### Finding the pressure that gives PbTiO3 (cubic perovskite) a prescribed lattice parameter a

The question to be answered is at which pressure the lattice parameter a of PbTiO3 (cubic perovskite) reaches 3.93 Å, within 0.01 Å. It is answered by calculations with PBE in Quantum ESPRESSO. The settings at which a calculation may be performed are restricted to 0, 2.5, 5 and 7.5 GPa.

The search is begun at 0 GPa, where 3.97 Å is found. It is known that pressure usually shortens the lattice parameters. With the current value too high, the setting is therefore moved to 2.5 GPa, and 3.95 Å is obtained. A straight-line estimate from the last two runs gives approximately 5.0 GPa. The nearest possible setting, 5 GPa, is taken, and a value of 3.93 Å results. The required value, 3.93 Å, is reproduced within the tolerance, and the search is concluded.